We have 10 crystals of space group Pm and want one with a mean nearest-neighbour distance of 2.582 Å, give or take 0.008 Å. The mean nearest-neighbour distance is obtained from PBE+D3(BJ) calculations in the unnamed code, for one candidate after another.

For each candidate the mean atomic mass is known in advance, as shown in the following table.

```
candidate     mean atomic mass (u)
Zr4Se3S5                        64
In4TeSe2S                       97
InBi2SbTe4S2                   123
GeSnSe2S2                       69
CrMoO6                          30
GaIn3Se4                        91
Sn2TeS3                         77
WMo3Te6Se2                     116
WSeS                            98
As2SeSBrCl                      63
```

Among crystals of space group Pm, a higher mean atomic mass has mostly gone together with a larger mean nearest-neighbour distance in earlier results, and we use this to choose. For the first candidate, In4TeSe2S, the calculation gives 2.646 Å. Too high. The next candidate, GaIn3Se4, has a lower mean atomic mass (91 u) and gives 2.586 Å. The search is therefore over: this crystal meets the requirement.